Which of the crystals of space group P6/mmm reaches the target mean nearest-neighbour distance

We ask which of 10 crystals of space group P6/mmm has a mean nearest-neighbour distance of 2.427 Å, within 0.020 Å, and calculate the mean nearest-neighbour distance one candidate at a time with r2SCAN in the unnamed plane-wave code.

The table lists the mean atomic mass of each candidate, which is already known.

```
candidate  mean atomic mass (u)
LaZn2                      89.9
VCo6Ge6                    64.6
LiCu2                      44.7
SrCu5                      67.6
KIn9Co2                    99.2
SrAu5                     178.7
SrZn3Cu2                   68.5
SrAg5                     104.5
TiCu2                      58.3
FeSn                       87.3
```

Earlier results for crystals of space group P6/mmm show that those with a higher mean atomic mass mostly have a larger mean nearest-neighbour distance. This guides the choice of candidates.

We begin with SrZn3Cu2, which gives 2.656 Å. The result exceeds the target. We therefore pick TiCu2, whose mean atomic mass is lower at 58.3 u, and obtain 2.466 Å. Too high. The next candidate, LiCu2, has a lower mean atomic mass (44.7 u) and yields 2.423 Å. That matches the target of 2.427 Å, and the search stops after three runs.